Which of these 12 crystals of space group R3 reaches a band gap of 1.63 eV, within 0.20 eV? We find out by running LDA in GPAW 26.7.0 on one candidate after another. Before these calculations, the crystal structures were relaxed with a different method, PBE.

The table below gives the mean atomic mass of each candidate, which is known beforehand.

```
candidate   mean atomic mass (u)
YScAlInO6                   37.2
AlGaIn2Se6                  80.0
Al2InN3                     35.1
MgZnSn2O6                   42.3
Ni4Si3Ge                    49.0
CeTaPb2O6                   83.1
LuAl6GaO12                  29.9
NaH6SO6F                    11.7
LaRuBi2O6                   75.4
ZnCdSn2O6                   51.1
MgTi2GeO6                   28.9
CdCuGe2O6                   41.7
```

Earlier results for crystals of space group R3 show that those with a higher mean atomic mass mostly have a smaller band gap. We use this to guide the choice.

We begin with ZnCdSn2O6, which gives 0.89 eV. That is too low, so next we take a crystal with a lower mean atomic mass: MgZnSn2O6, whose mean atomic mass is 42.3 u. It gives 1.73 eV. This is the crystal we were looking for, found after two runs.